Adjusting the pressure until Zr3HfO8 (C2/m) has the wanted lattice parameter b

For Zr3HfO8 (C2/m), I look for the pressure at which the lattice parameter b comes to 3.553 Å, within 0.003 Å, using PET-MAD-S 1.6 in UPET. Keep in mind that the setup allows 0, 4, 8 and 16 GPa and nothing else.

I start at 16 GPa and get 3.522 Å.

So far the value comes out too low. I choose 8 GPa next because pressure usually shortens the lattice parameters, and it gives 3.553 Å.

This lies within the tolerance, so I stop the search.